## Finding a crystal with a given density among crystals that contain sulfur

PET-MAD-S 1.6 calculations in UPET 0.3.1 are run on 13 crystals that contain sulfur, one at a time, until one shows a density of 1.711 g/cm³ within 0.200 g/cm³. The table lists the known mean atomic mass of every candidate.

| candidate | mean atomic mass (u) |
|---|---|
| BaAu4S6 (R-3m) | 101.60 |
| CdCu2SnSe2S2 (C2) | 72.53 |
| HfTiS4 (Pc) | 59.10 |
| ScAs2S4I (P4/mmm) | 56.24 |
| GaCuS2 (R3m) | 49.35 |
| MgZn4S5 (R3m) | 44.61 |
| BeS (zinc blende) | 20.54 |
| HfPbSO2 (P4/mmm) | 89.95 |
| Ca2SnS4 (Ama2) | 46.73 |
| Mg6Se5S (Cm) | 47.73 |
| CuPtAsS2 (Cmc2_1) | 79.53 |
| Li4SO (P4/mmm) | 12.64 |
| CdCu2SnSe2S2 (Pc) | 72.53 |

The choice follows a trend from earlier results for crystals that contain sulfur: where the mean atomic mass is higher, the density is mostly higher as well.

We begin with HfTiS4. Its density comes out as 5.290 g/cm³. The last result is above the target, so Li4SO follows, whose mean atomic mass of 12.64 u is lower. It yields 1.834 g/cm³. That matches the target of 1.711 g/cm³, and the search among the crystals stops here.